This section searches 11 crystals of space group R-3m for a density of 4.788 g/cm³, with a tolerance of 0.200 g/cm³. Each candidate is calculated in turn with PBEsol using VASP.

The mean atomic mass of each candidate is already known and is listed below.

| candidate | mean atomic mass (u) |
|---|---|
| La2Ag17 | 111.14 |
| Sn6As3P | 96.80 |
| InFe2Co4Si | 61.29 |
| CoAuO2 | 71.98 |
| Al3Ag | 47.20 |
| HgSbSe2 | 120.07 |
| GeSn4Te5 | 118.55 |
| Mn2GaInNi4 | 66.15 |
| Co3Ir2Si10 | 56.14 |
| NaFeO2 | 27.71 |
| Na4HgP2 | 50.64 |

The choice of candidates is guided by earlier results for crystals of space group R-3m, in which a higher mean atomic mass mostly coincides with a higher density.

For Co3Ir2Si10, the first candidate, the calculation gives 6.873 g/cm³.

Too high a value calls for a lower mean atomic mass, so NaFeO2 (27.71 u) follows. It gives 4.384 g/cm³.

Because the result is too low, Al3Ag is calculated next. Its mean atomic mass of 47.20 u is higher, and it yields 4.820 g/cm³.

The search ends with Al3Ag, whose value of 4.820 g/cm³ meets the target after three runs.